The aim is to find, among 9 crystals with the wurtzite structure, one with a lattice parameter a of 4.011 Å, give or take 0.050 Å. Candidates are calculated one by one with SevenNet-l3i5+D3(BJ) in SevenNet. The table below gives the known mean atomic mass of each candidate.

| candidate | mean atomic mass (u) |
|---|---|
| ZnO | 41 |
| GaSb | 96 |
| SnC | 65 |
| BN | 12 |
| GaP | 50 |
| GaAs | 72 |
| GaN | 42 |
| AlN | 20 |
| BeO | 13 |

For crystals with the wurtzite structure, earlier data suggest the mean atomic mass and the lattice parameter a mostly rise together: a higher mean atomic mass usually means a larger lattice parameter a. This steers the search.

1. We start with SnC. Its lattice parameter a comes out at 3.554 Å.
2. The result is below the target. Moving to a higher mean atomic mass, we try GaSb (96 u), which gives 4.280 Å.
3. Too high, so the next pick has a lower mean atomic mass. That is GaAs, at 72 u, and it comes out at 4.008 Å.

This crystal meets the target, so the search is done.